This study searches for the pressure that brings the minimum direct gap of La2YTaO7 (Cmmm) to 3.047 eV, to within 0.010 eV, using PBEsol calculations in SIESTA. Runs can be performed at 0, 2.5, 5, 7.5 and 10 GPa, and at no settings in between.

The first run, at 0 GPa, gives 3.259 eV.
The opening run sat at one end of the available settings, and the value it produced was too high. The remaining candidates all lie on one side, so 2.5 GPa comes next. Its result is 3.200 eV.
From the last two runs, a linear estimate puts the target at about 9.0 GPa. The closest setting available is 10 GPa, and there the result is 2.980 eV.
According to a straight line through the previous two runs, the target lies at about 7.7 GPa. At 7.5 GPa, the setting closest to this, the calculation gives 3.050 eV.
This meets the target of 3.047 eV within the tolerance, so the search stops after four runs.